At which biaxial strain in the (0001) plane does the strain normal to the plane of ZnBeS2 (R3m) reach −0.573 %, within 0.080 %? Calculations with PBEsol in VASP answer this. Runs could be performed at -1.6, -0.8, +0.8 and +1.6 % and at no other settings.

Starting at −0.8 %, the value obtained is 0.428 %. Here the value was too high, and a crystal that is stretched in a plane usually gets thinner across it. The next setting chosen on that basis was +0.8 %, giving −0.421 %.

Although the last step moved in the right direction, it fell short, and a run further on at +1.6 % gives −0.832 %. In the end, none of the available settings is suitable. The target of −0.573 % sits between the results of +0.8 % and +1.6 %, neither of which is close enough. The best available is +0.8 %, at −0.421 %, while linear interpolation points to about +1.10 %.